To find the share of Sn replaced by Pb at which the mean nearest-neighbour distance of LaSnO (P4/nmm) comes to 2.6448 Å (within 0.0020 Å), I ran PBEsol calculations in SIESTA. As for the grid, it covers 0, 25, 50, 75 and 100 % and nothing in between, since no other settings could be run.

I began at 100 % and got 2.6557 Å.

With the first run at the end of the range already too high, the search could only move one way. Running 75 % gave 2.6440 Å. That matches 2.6448 Å within tolerance, so the search is done.